Which of these 10 crystals that contain arsenic has a band gap of 0.26 eV, to within 0.03 eV? To find out, we calculate the band gap for one candidate at a time, using PBE in GPAW 26.7.0. These calculations did not relax the structures themselves. The structures had already been relaxed with r2SCAN. For each candidate, the mean atomic mass is already available. The table below lists it.

```
candidate            mean atomic mass (u)
InAs (rock salt)                       95
CaCd2As2 (P-3m1)                       83
In3As2N (I-4m2)                        85
Al2InBi2As (Cm)                       110
Al2GaSb2As (Imm2)                      74
Al2GaAsP2 (Cm)                         43
ScAl2InAs4 (I4/mmm)                    64
AlGaInAs3 (P3m1)                       73
GaInAs2 (Aem2)                         84
B3Sb2As (I-4m2)                        58
```

Among crystals that contain arsenic, a higher mean atomic mass mostly goes together with a smaller band gap, as earlier results show. This gives us a useful hint for choosing the next candidate.

First we take Al2InBi2As, for which the band gap is 0.00 eV.

Too low, so next comes InAs with a lower mean atomic mass of 95 u, giving 0.00 eV.

Too low. So the next pick has a lower mean atomic mass. In3As2N, with 85 u, gives 0.00 eV.

Since the value is too low, a crystal with a lower mean atomic mass is chosen next. This is Al2GaSb2As, with 74 u, and it gives 0.57 eV.

The last two results define a straight line, and that line meets the target at a mean atomic mass of about 80 u. Of the remaining candidates, CaCd2As2, with 83 u, is the best match. It gives 0.27 eV.

This lies close enough to 0.26 eV, so the search ends with this crystal after five runs.